At which pressure does the minimum direct gap of Li2S (antifluorite) equal 4.658 eV, within 0.060 eV? PBEsol calculations in Elk 10.4.9 are used to answer this. Runs are available at 0, 3, 6 and 12 GPa and at no intermediate or further settings.

The run at 0 GPa is the first and gives 4.213 eV.

The first run used a setting at one end of the available range, and the result was too low. Only settings on one side are therefore left, and 3 GPa was run next. It gave 4.546 eV.

The change was in the right direction but too small. Going further, to 6 GPa, gives 4.830 eV.

Neither 3 GPa nor 6 GPa gives a result within the tolerance, although 4.658 eV lies between the two, and no setting lies between them. Of the two, 3 GPa is closer, with 4.546 eV. A linear estimate puts the target at about 4.2 GPa.